For NbB2 (P6/mmm), the aim is to find the pressure at which the volume per atom comes to 8.71 Å³ within 0.01 Å³. Calculations with LDA, carried out in GPAW 26.7.0, settle the matter. Runs are possible at no settings other than 0, 2, 4, 6 and 8 GPa, so the question can be answered only to within the spacing of this set.

The search opens with a run at 2 GPa, which gives 8.82 Å³.

It is known that pressure lowers the volume per atom. With the current value too high, this fixes the side on which the search must continue, and the run with 6 GPa returned 8.71 Å³. The value is within the tolerance, so the search stops at this point.